This section describes a search for the biaxial strain in the (110) plane that brings the mean nearest-neighbour distance of Si (diamond) to 2.360 Å, with a tolerance of 0.001 Å. All runs use WC in GPAW 26.7.0. Calculations can be performed only at -1, 0, +1 and +2 %.

At 0 %, a value of 2.354 Å is obtained in the first run. So far the result is too low. It is known that stretching a crystal usually moves its atoms apart. The search is therefore moved to +1 %, and 2.361 Å is obtained. The target is thereby met within the tolerance, so no further runs are made.